Search over thickness of a film with (100) faces for a given density of states near the Fermi level of HfNi4W (C2/m)

For HfNi4W (C2/m), the thickness of a film with (100) faces is sought at which the density of states near the Fermi level equals 0.92 states/eV per atom within 0.03 states/eV per atom. The search uses PBEsol as implemented in VASP. The available runs are restricted to 3.9, 7.8, 11.7 and 15.6 Å.

Run one is made at 15.6 Å and gives 0.64 states/eV per atom. The first run was made at one end of the range of settings, and its value came out too low. Only settings on one side of it therefore remain, so 11.7 Å was run next, giving 0.69 states/eV per atom.

Still short of the target, though heading the right way, so the next run goes on to 7.8 Å. The result is 0.93 states/eV per atom. With this the target of 0.92 states/eV per atom is met to within tolerance, and no further runs are needed.